This section searches 8 crystals that contain aluminium for one with a Young's modulus of 266.12 GPa within 6.00 GPa. Each candidate's Young's modulus is calculated in turn with PBE, using the unnamed code.

The formation energy of each candidate is known from earlier calculations and is listed below.

```
candidate   structure  formation energy (eV/atom)
AlBPN            P3m1                       −0.74
ScAl2In3N6       P31m                       −0.60
Al3GaIn2N6         P1                       −0.71
Al3As2P          P3m1                       −0.53
MnAlNiSi        F-43m                       −0.39
Al2TeC            R3m                        0.03
TiAlRu2       Heusler                       −0.74
Y2Sc3AlN6          C2                       −1.58
```

The choice is guided by earlier results for crystals that contain aluminium, in which a higher formation energy usually accompanies a lower Young's modulus. The search starts with ScAl2In3N6, which gives 168.44 GPa. The value falls short of the target, so the next candidate should have a lower formation energy. Y2Sc3AlN6, at −1.58 eV/atom, gives 264.24 GPa. This is the crystal that was sought, and the search ends here.